Calculations with SevenNet-l3i5 in SevenNet 0.13.0, one candidate at a time, are to find which of 12 crystals that contain copper has a Debye temperature of 407.7 K within 8.0 K. For each candidate the mean nearest-neighbour distance is known from earlier calculations and appears in the following table.

```
candidate   structure  mean nearest-neighbour distance (Å)
Al2Cu2Rh          R3m                               2.5569
Co3NiCu4           Pm                               2.4789
CuAgSn3          P3m1                               2.7974
TiCu        CsCl type                               2.6669
CuIr        NiAs type                               2.6666
AlCu2Rh        P4/mmm                               2.5538
Cu2AgAuSn4       P3m1                               2.6816
Ni3CuSn2       P6/mmm                               2.5909
MnZn2Cu        P4/mmm                               2.6362
BaCuIrAs2       I-4m2                               2.6631
MgZn2CuO4        P3m1                               1.9845
CoNiCu3Pt        P4mm                               2.5168
```

Since earlier results for crystals that contain copper mostly pair a larger mean nearest-neighbour distance with a lower Debye temperature, the search is steered accordingly.

The search starts with TiCu, which gives 311.1 K. The result is too low, which points to a smaller mean nearest-neighbour distance. The next candidate is therefore Co3NiCu4, with a mean nearest-neighbour distance of 2.4789 Å, and it gives 410.2 K. With this value inside the tolerance, the search is complete after two runs.